At which share of Na replaced by Li does the volume per atom of NaCNO (R3m) come to 14.911 Å³, within 0.200 Å³? Calculations with PBE in Quantum ESPRESSO answer the question. For this question, the data set offers runs at 0, 33.3, 66.7 and 100 % and nowhere else.

The first run, at 66.7 %, gives 12.698 Å³. Since the value is too low and one run gives no direction, the next run goes to 33.3 %. It returns 14.091 Å³.

From a linear estimate through the last two points, the target lies near 14 %. We take 0 %, the nearest setting, and get 14.975 Å³. This lies within the tolerance, so the search stops.